Finding the biaxial strain in the (100) plane at which Si2SnO6 (C2/c) reaches a target strain normal to the plane

Using VASP at the PBEsol level, I search for the biaxial strain in the (100) plane that brings the strain normal to the plane of Si2SnO6 (C2/c) to −0.297 %, with a tolerance of 0.070 %. Calculations were feasible at -1, -0.5, +0.5 and +1 % and at no other setting.

At −0.5 %, the first calculation yields 0.331 %. At this point my result was too high. It is known that a crystal that is stretched in a plane usually gets thinner across it, so the next setting I chose was +0.5 %, and it yielded −0.329 %. This is close enough to −0.297 % to meet the tolerance, and I stopped there.